## A search of crystals of space group Imm2 for a given minimum direct gap

Given 12 crystals of space group Imm2, we look for one whose minimum direct gap equals 2.00 eV within 0.10 eV, calculating candidates one by one with r2SCAN in GPAW 26.7.0.

The formation energy of each candidate is known from earlier calculations and is listed below.

```
candidate  formation energy (eV/atom)
Zn2SiH2O5                      −1.854
YAl3InN5                       −1.015
In5As3P2                       −0.390
ZrSi2GeO8                      −2.629
Mg2SiH2O5                      −2.394
YAlInN3                        −0.911
SrSn6N8                         0.060
Si2Ge                           0.015
NaLaTi2O6                      −3.298
AlIn2SbP2                      −0.355
Al3Ga2Sb5                      −0.264
Ca3ZnO4                        −2.643
```

Among crystals of space group Imm2, a higher formation energy mostly goes with a smaller minimum direct gap, according to earlier results. The search uses this rule.

The first run concerns ZrSi2GeO8 and gives 3.44 eV.

This result is too high. A crystal with a higher formation energy is tried next. That is Zn2SiH2O5, with a formation energy of −1.854 eV/atom. It gives 4.04 eV.

This departs from the rule of thumb, since the result for Zn2SiH2O5 moved away from the target. The formation energy is not all that counts. The search continues. Since the value exceeds the target, the search moves to a higher formation energy. Al3Ga2Sb5, at −0.264 eV/atom, gives 1.26 eV.

A straight line through the last two results puts the target at a formation energy of about −0.687 eV/atom. Of the remaining candidates, YAlInN3 comes nearest (−0.911 eV/atom). It gives 1.87 eV.

From the last two results, a linear estimate gives a formation energy of roughly −1.049 eV/atom. Among the candidates left, YAl3InN5 is nearest with −1.015 eV/atom. The result is 1.99 eV.

Since this agrees with the target 2.00 eV, the crystal sought has been found.